Calculations with PBE in VASP were used to find the biaxial strain in the (001) plane at which the density of Sn2Pb2TeSeS2 (Pmm2) is 6.164 g/cm³, within 0.010 g/cm³. Only 0, +1, +2 and +3 % can be run, and nothing in between.

First run, at +1 %: 6.298 g/cm³. The value so far is too high. Since stretching a crystal usually lowers its density, the next setting to try is +2 %, which gives 6.226 g/cm³. A straight-line estimate through the last two runs gives about +2.9 %. Running the nearest setting, +3 %, yields 6.157 g/cm³. This meets the target within the tolerance. Total: three runs.